This search asks at which strain along [100] under uniaxial stress Al5InSb6 (C222) reaches a volume per atom of 31.575 Å³, within 0.020 Å³. UPET with PET-OMat-S supplies the values. The available runs use 0, +1.2, +2.4 and +3.6 %, and nothing lies in between.

A first run at 0 % returns 31.184 Å³. So far the value is too low. We know that stretching a crystal usually gives it more volume. This points to +2.4 % as the next setting, and it yields 31.445 Å³. From a straight line through the last two points, the target lies at about +3.6 %. The nearest setting, +3.6 %, gives 31.577 Å³. The search ends here, since the result matches 31.575 Å³ within the tolerance.